The question addressed here is the pressure needed for the volume per atom of H4C9N2O (C2/m) to reach 9.552 Å³ within 0.050 Å³. It is answered by HSE06+D3 calculations run in VASP 6.6.1. Calculations are available only at 0, 0.5, 1, 1.5 and 2 GPa.

At 0 GPa, the starting point, the value is 9.859 Å³.
So far the value is too high. It is known that pressure lowers the volume per atom. The next run accordingly used 0.5 GPa and obtained 9.559 Å³.
The value falls within the tolerance, which ends the search after two runs.